**Target volume per atom of Si3GeO8 (C2) and the corresponding strain along [001] under uniaxial stress**

We require the strain along [001] under uniaxial stress that brings the volume per atom of Si3GeO8 (C2) to 14.30 Å³ (tolerance 0.02 Å³). Runs were made with VASP at the PBEsol level. The settings that can be calculated are -3, -2, -1 and 0 %. Values in between cannot be run.

A first calculation at 0 % yields 14.78 Å³. It is known that stretching a crystal usually gives it more volume. As the present value is too high, the next run uses -1 %, which returns 14.61 Å³. A straight line through the last two runs reaches the target at about -2.8 %. The nearest available setting is -3 %, which gives 14.30 Å³. This is within tolerance of the target, so the search ends after three runs.